Screening of crystals of space group R3 that contain nitrogen for a target band gap

Among 11 crystals of space group R3 that contain nitrogen, a crystal with a band gap of 5.115 eV (tolerance 0.100 eV) was sought. Each candidate was calculated in turn with r2SCAN in VASP.

The mean atomic mass was known for each candidate in advance:

```
candidate   mean atomic mass (u)
Ga2BN3                     32.05
Ga3AsN2                    52.02
Al5BN6                     19.15
In5BN6                     55.75
ZrHf3Mo2N6                 75.22
Ge4P7N                     43.45
AlGa5N6                    38.30
Ga5BN6                     36.96
Al5InN6                    27.81
Ga3SbN2                    59.82
Zr3Si3N8                   33.57
```

Among crystals of space group R3 that contain nitrogen, earlier data showed mean atomic mass and band gap mostly moving in opposite directions: a higher mean atomic mass usually meant a smaller band gap. Candidates were picked accordingly. A first calculation for ZrHf3Mo2N6 returned 0.000 eV. The value was below the target. Al5InN6 followed, with a lower mean atomic mass of 27.81 u, and yielded 3.523 eV. Too low. The next candidate, Al5BN6, had a lower mean atomic mass (19.15 u) and gave 5.128 eV. The result met the target of 5.115 eV within the tolerance, so this was the crystal being sought.